The aim was an in-plane stress of −5.60 GPa for WMo7 (P2/m), with a tolerance of 0.80 GPa, reached by varying the biaxial strain in the (100) plane. All runs were done in UPET 0.3.1 at the PET-MAD-S 1.6 level. Runs were available for -2.4, -1.2, +1.2 and +2.4 %, and only for these.

Starting at −1.2 %, the calculation returned −4.23 GPa. The value so far was too high. Because more stretching needs more tensile stress, the next run used −2.4 %, which gave −8.11 GPa. Neither −2.4 % nor −1.2 % gave a result within the tolerance, although the target of −5.60 GPa lay between their results and no available setting lay between them. The closest result was −4.23 GPa, for −1.2 %. A straight line between the two results reached the target at about −1.6 %.